Using PET-OMAD-S in UPET 0.3.1, I went through 10 crystals of space group I-4m2 that contain nitrogen one at a time to find one with a transverse speed of sound of 2.9 km/s, allowing 0.1 km/s.

I started from the mean nearest-neighbour distance values that earlier calculations had produced for the candidates:

| candidate | mean nearest-neighbour distance (Å) |
|---|---|
| La3Ge2N3O4 | 2.105 |
| TaMoN | 2.101 |
| Ga3As2N | 2.240 |
| TiAlN | 2.000 |
| ScAl2N3 | 1.941 |
| AlIn2Sb2N | 2.444 |
| AlGa2N3 | 1.921 |
| In3As2N | 2.429 |
| Al2InAs2N | 2.255 |
| Al3As2N | 2.213 |

For crystals of space group I-4m2 that contain nitrogen, a larger mean nearest-neighbour distance had mostly gone with a lower transverse speed of sound in earlier results. I chose candidates with that in mind.

First I calculated Al2InAs2N. Its transverse speed of sound was 2.7 km/s.

Since the value was too low, I went for Ga3As2N, with a smaller mean nearest-neighbour distance of 2.240 Å. It came out at 2.9 km/s.

That was within the tolerance of the target, so this crystal was the one I was looking for.